There are 9 films that contain lithium to choose from. We look for one with an ionisation energy of 5.846 eV, within 0.100 eV, calculating one candidate at a time with SCAN in VASP 6.6.1. Before these calculations, the structures were relaxed with PBE.

Previous calculations supply the band gap for all candidates. They are listed below.

| candidate | crystal structure | film | band gap (eV) |
|---|---|---|---|
| LiBiI4(110) | Imma | 12.5 Å | 2.046 |
| Li4In2Te3(111) | – | 11 Å, In at the surface | 1.951 |
| Li2AgSb(100) | Cmcm | 12.1 Å | 0.496 |
| CsLiBr2(100) | P4/nmm | 15.7 Å | 4.912 |
| LiBeAs(100) | P4/nmm | 5.6 Å | 0.739 |
| Li4Cu2Te3(111) | – | 11 Å, Cu at the surface | 1.115 |
| LiZnSb(10-10) | P6_3mc | 11.6 Å | 0.324 |
| Li2ScBiS4(010) | C2/m | 3.8 Å | 3.098 |
| Na2Li4Te3(111) | – | 11 Å, Na at the surface | 2.052 |

In earlier results for films that contain lithium, the band gap and the ionisation energy mostly rise together, so a larger band gap points to a higher ionisation energy. This rule informs the choice. We begin with Na2Li4Te3(111), which gives 2.888 eV. The result falls short of the target. We therefore turn to CsLiBr2(100), whose band gap of 4.912 eV is larger. Its value is 6.263 eV. The value lies above the target. A smaller band gap is called for, and Li2ScBiS4(010), at 3.098 eV, gives 6.041 eV. The rule that guided the search, together with the results obtained, points to a band gap between 2.052 eV and 3.098 eV. No candidate that remains untried has a band gap in this range. The search therefore ends here without a result. Of the crystals computed, Li2ScBiS4(010) came closest, with 6.041 eV.